This brief looks among 9 crystals of four elements for one with a minimum direct gap of 0.940 eV, with a tolerance of 0.100 eV. Runs use PBE in VASP, one candidate at a time.

Known volumes per atom from earlier calculations, one per candidate:

\begin{tabular}{lrr}
\hline
candidate & structure & volume per atom (Å³) \\
\hline
GePbB2O6 & R-3 & 11.434 \\
SrZrAl2O6 & Imm2 & 10.626 \\
LaYCr2O6 & R3 & 11.599 \\
MgIn4CdO8 & F-43m & 13.905 \\
BeCdTeSe & Pmm2 & 25.899 \\
MgZrB2O6 & R-3 & 10.163 \\
LiH2ClO & Cmcm & 11.411 \\
La3Ge2N3O4 & I-4m2 & 12.980 \\
RbAgBi2O4 & C2 & 25.379 \\
\hline
\end{tabular}

For crystals of four elements, earlier results show volume per atom and minimum direct gap mostly moving in opposite directions: a larger volume per atom usually means a smaller minimum direct gap. I pick candidates accordingly. I start with RbAgBi2O4, which gives 2.156 eV. That is too high, so I turn to a crystal with a larger volume per atom: BeCdTeSe, at 25.899 Å³. It gives 0.955 eV. The result is close enough to 0.940 eV. I take this crystal as the answer.